## The strain along [001] under uniaxial stress that gives Fe3Co5 (Pmm2) a chosen transverse strain

The transverse strain of Fe3Co5 (Pmm2) should come to -0.532 %, within 0.060 %. The strain along [001] under uniaxial stress that achieves this is sought with EAM in LAMMPS. The available settings are -1.5, -0.75, +0.75 and +1.5 %, and nothing in between can be run.

Starting at -0.75 % yields 0.290 %. The value so far is too high. Since a crystal that is stretched in one direction usually shrinks across it, the next setting is +0.75 %. It gives -0.262 %. By a linear estimate, the target lies near +1.48 %. The next run uses the nearest setting, +1.5 %, and returns -0.530 %. That is within the tolerance of the target, so the search ends.